Matching a required surface energy within films with (110) faces

The question is which of 9 films with (110) faces has a surface energy of 0.330 J/m², within 0.040 J/m². I calculate the surface energy with HSE06 in VASP, one candidate at a time.

I collected the mean nearest-neighbour distance of the candidates from earlier calculations in the following table.

| candidate | crystal structure | film | mean nearest-neighbour distance (Å) |
|---|---|---|---|
| AlInP2(110) | I-42d | 8.0 Å | 2.38 |
| MgZnSe2(110) | I-42d | 4.1 Å | 2.41 |
| SnS2(110) | I-42d | 10.1 Å | 2.34 |
| TaNO(110) | P2_1/c | 3.5 Å | 1.91 |
| Pb3TeSe2(110) | P2/m | 3.8 Å | 2.82 |
| SiN2(110) | Pa-3 | 7.9 Å | 1.58 |
| Mg3BN3(110) | P4/mmm | 8.7 Å | 1.74 |
| CdZnS2(110) | I-42d | 4.0 Å | 2.31 |
| TlCl(110) | rock salt | 11.2 Å | 3.12 |

Earlier results for films with (110) faces show that those with a larger mean nearest-neighbour distance mostly have a lower surface energy. This relation guides the choice among the candidates.

1. First run: TaNO(110), giving 1.393 J/m².
2. Above the target, so next comes CdZnS2(110), whose mean nearest-neighbour distance is larger at 2.31 Å. It gives 0.341 J/m².

This crystal meets the criterion, so I stopped after two runs.